r2SCAN+D3(BJ) calculations in VASP are used to find the share of Te replaced by S that gives SiSbTe3 (R-3) a formation energy of -0.4973 eV/atom. A result within 0.0200 eV/atom counts as a match. Runs are available only at 0, 33.3, 50, 83.3 and 100 %.

The search starts at 50 %. The result there is -0.2982 eV/atom. The result is too high. With only one point, the direction is unknown. A second run at 0 % gives -0.1349 eV/atom. The last change took the value further from the target. The next setting is 83.3 %, in the other direction. It gives -0.4345 eV/atom. The direction was right, the distance too short. A run at 100 % gives -0.5030 eV/atom. That is within the allowed distance from -0.4973 eV/atom. The search is complete. By interpolation, exactly -0.4973 eV/atom corresponds to about 98.6 %.